Target density of Ti4PtSi3 (Pm): determination of the required strain along [001] under uniaxial stress

The strain along [001] under uniaxial stress at which the density of Ti4PtSi3 (Pm) reaches 6.22 g/cm³ within 0.01 g/cm³ is sought. It is determined by PBE calculations with VASP. Results can be obtained at -3, -1.5, 0, +1.5 and +3 % and at no intermediate or additional settings.

A first run is made at −1.5 %, giving 6.26 g/cm³. It is known that stretching a crystal usually lowers its density. With the current value too high, +1.5 % was therefore chosen next, and 6.19 g/cm³ was obtained. A linear estimate from the last two runs puts the target near +0.2 %. At 0 %, the closest setting available, 6.23 g/cm³ is obtained. This result lies within the tolerance of the target value, so no further runs were made.